### Strain along [0001] under uniaxial stress as a means to set the band gap of BN (P6_3/mmc)

At which strain along [0001] under uniaxial stress does the band gap of BN (P6_3/mmc) come to 3.586 eV, within 0.008 eV? This is answered with rev-vdW-DF2 in VASP 6.6.1. The available runs are limited to 0, +1, +2 and +3 %.

Starting at 0 %, the value is 3.484 eV. Too low a result at the end of the range leaves only one direction open. The first run gave such a result. The next run therefore uses +1 %. It yields 3.537 eV. By a linear estimate from the last two runs, the target lies at about +1.9 %. The next run is at +2 %, the closest setting. It gives 3.587 eV. With 3.587 eV at +2 %, the target of 3.586 eV is reached.